# Finding the strain along [100] under uniaxial stress that gives Zn8Cd2TeSeS8 (Pm) a chosen volume per atom

Our goal: tune the strain along [100] under uniaxial stress until the volume per atom of Zn8Cd2TeSeS8 (Pm) comes to 22.72 Å³, to within 0.01 Å³. Each run is a PET-OMat-S calculation done in UPET. The settings we can run are -1.5, -0.75, 0, +0.75 and +1.5 %, and those are the only ones available to us.

We begin at 0 %, which gives 22.58 Å³.

The result is too low. It helps to recall that stretching a crystal usually gives it more volume. Following that, we try +1.5 %, which gives 22.72 Å³.

This result is close enough to the target of 22.72 Å³, which ends the search.